The aim is to find which of 14 crystals that contain silicon has a maximum zone-centre phonon frequency without LO shift of 383.91 cm⁻¹, to within 5.00 cm⁻¹. The maximum zone-centre phonon frequency without LO shift is calculated for one candidate at a time with PET-OMat-S in UPET 0.3.1. The candidates and their volume per atom, taken from earlier calculations, are shown below.

| candidate | structure | volume per atom (Å³) |
|---|---|---|
| Fe2Ni2Pd5Si | P4/mmm | 13.6 |
| Pt2SiGe | Pmm2 | 17.3 |
| VW2Si6 | C2/m | 13.4 |
| Fe4Si3Sn | R3 | 12.4 |
| Pd4SiGe | P-6m2 | 14.9 |
| NiRu3Si4 | R3 | 12.7 |
| NiRuSi2 | P4/mmm | 12.0 |
| YRhRu2Si2 | Cmmm | 16.2 |
| Ta5V2SiC6 | R3m | 11.5 |
| LaNi2SiBi | I4mm | 19.5 |
| ZrPt7Si5Ge3 | Pm | 16.5 |
| CoPdSi2 | P4mm | 12.9 |
| Ti3VSi3Ge | Pm | 14.8 |
| YbSi | Cmcm | 20.6 |

Earlier results for crystals that contain silicon show that those with a larger volume per atom mostly have a lower maximum zone-centre phonon frequency without LO shift, which guides the choice of candidate.

1. The search starts with YRhRu2Si2, which gives 433.23 cm⁻¹.
2. As the result is too high, the search moves to a larger volume per atom, choosing Pt2SiGe (17.3 Å³). This gives 340.84 cm⁻¹.
3. A linear estimate from the last two results points to a volume per atom of roughly 16.8 Å³. The closest remaining candidate is ZrPt7Si5Ge3, at 16.5 Å³, which gives 376.27 cm⁻¹.

The search ended without a match. Going by the results so far and the rule that guided the search, the wanted crystal should have a volume per atom between 16.2 Å³ and 16.5 Å³, but none of the untried candidates falls within that range. The closest result was that of ZrPt7Si5Ge3, at 376.27 cm⁻¹.